## Finding the biaxial strain in the (001) plane at which Ba3Ti2O7 (Fmm2) reaches a target mean nearest-neighbour distance

Calculations with PBEsol in VASP 6.6.1 are used to determine the biaxial strain in the (001) plane at which the mean nearest-neighbour distance of Ba3Ti2O7 (Fmm2) equals 2.1202 Å, within a tolerance of 0.0006 Å. Only the settings -1, 0, +1 and +2 % can be used in the calculations.

The first run, at 0 %, gives 2.1319 Å.

The value obtained so far is too high. Since stretching a crystal usually moves its atoms apart, the next run uses −1 %, which gives 2.1204 Å. This agrees with the target of 2.1202 Å within the tolerance, which concludes the search after two runs.